We want the isotropic strain that brings the band gap of BaS (rock salt) to 2.25 eV, give or take 0.01 eV. Calculations with PBE, run in the unnamed plane-wave code, are used to find it. Worth bearing in mind that runs are limited to -3, -2.5, -2, -1, -0.5, 0, +0.5, +1.5, +2, +2.5 and +3 %.

We begin at 0 %, which gives 2.23 eV. Too low so far. A second run at -1 % is needed to see which way to move. Result: 2.19 eV.

Drawing a straight line through the last two points puts the target near +0.50 %. We run the nearest available setting, +0.5 %, and get 2.25 eV. That is near enough to 2.25 eV. Search finished after three runs.

The runs above are tabulated here in the sequence they were done.

```
strain (%)  band gap (eV)
0                    2.23
-1                   2.19
0.5                  2.25
```